## Finding the biaxial strain in the (001) plane that gives Mn2SiGe (P2_1) a chosen density

The question is at which biaxial strain in the (001) plane the density of Mn2SiGe (P2_1) reaches 7.49 g/cm³. A tolerance of 0.02 g/cm³ is allowed. Calculations with PBEsol in the unnamed code answer it. The available settings are -1.6, -0.8, 0, +0.8 and +1.6 %. No others can be used.

At 0 %, the first run yields 7.40 g/cm³. The value so far is too low. We know that stretching a crystal usually lowers its density. The next setting is therefore -0.8 %. It gives 7.48 g/cm³. The result is close enough to 7.49 g/cm³. No further run is needed.